Out of 12 crystals that contain germanium, the aim was to find one with a volume per atom of 14.718 Å³, allowing 0.500 Å³. Candidates were calculated one after another with PBE in GPAW 26.7.0. The known mean atomic mass of each candidate is given below.

\begin{tabular}{lrr}
\hline
candidate & structure & mean atomic mass (u) \\
\hline
Zr4CdGeC2 & P-6m2 & 71.7 \\
GeSnO4 & F-43m & 42.6 \\
SiGe2P4 & P2\_1/m & 42.5 \\
Mg2SiGeO6 & R3 & 24.5 \\
SiGeSn & Pmma & 73.1 \\
BeGeAsP & Pm & 46.9 \\
Si12GeC3 & R3 & 27.9 \\
BaSiGe & R3m & 79.3 \\
Si5Ge5Sn2 & P3m1 & 61.7 \\
HfSiGeO6 & P2 & 41.7 \\
ZrTiSi3Ge & C2 & 49.3 \\
Si9GeSn2 & Fmm2 & 46.9 \\
\hline
\end{tabular}

Earlier data on crystals that contain germanium showed a higher mean atomic mass mostly paired with a larger volume per atom. The next candidate was chosen with this in mind. The first candidate was SiGeSn, whose volume per atom came out as 26.261 Å³. The last value exceeded the target, so HfSiGeO6, with its lower mean atomic mass of 41.7 u, was calculated next, giving 18.672 Å³. From the last two results, a linear estimate gave a mean atomic mass of about 25.3 u. Of those not yet calculated, Mg2SiGeO6 was nearest at 24.5 u. It gave 9.605 Å³. The linear estimate from the last two runs was a mean atomic mass of about 34.2 u. Among the crystals left, Si12GeC3, at 27.9 u, was nearest, and its calculation gave 14.914 Å³. This crystal fell within the tolerance, so the search was complete after four runs.